Screening crystals that contain aluminium for a crystal with a given shear modulus

The task is to pick, from 11 crystals that contain aluminium, a crystal with a shear modulus of 119.1 GPa within 4.0 GPa. We calculate the shear modulus with MACE-MPA-0 in MACE, one candidate at a time. The following table gives the formation energy of the candidates, as found in earlier calculations.

```
candidate      structure  formation energy (eV/atom)
SrAlSn          P6_3/mmc                       -0.45
Al2CoCu              R3m                       -0.02
Sc3AlO             Pm-3m                       -1.52
AlGa2Au3O6          C2/m                       -1.51
YSc2AlN4            R-3m                       -1.60
AlInBAs3            P3m1                        0.05
Al2CuRu             P4mm                       -0.50
AlGa2SbAs2            C2                       -0.30
Ti3Al2Mo3C4         P3m1                       -0.51
HfTa2NbAl2Co6       P3m1                       -0.37
Al2GaIn3As6        P-4m2                       -0.32
```

Since earlier results for crystals that contain aluminium show that a higher formation energy mostly goes with a lower shear modulus, this trend serves as a guide in the search.

For Al2GaIn3As6, the first candidate, the result is 25.6 GPa. This is too low, so we turn to a crystal with a lower formation energy: YSc2AlN4, with -1.60 eV/atom. It gives 120.1 GPa. This is the crystal that was sought, so the search ends here.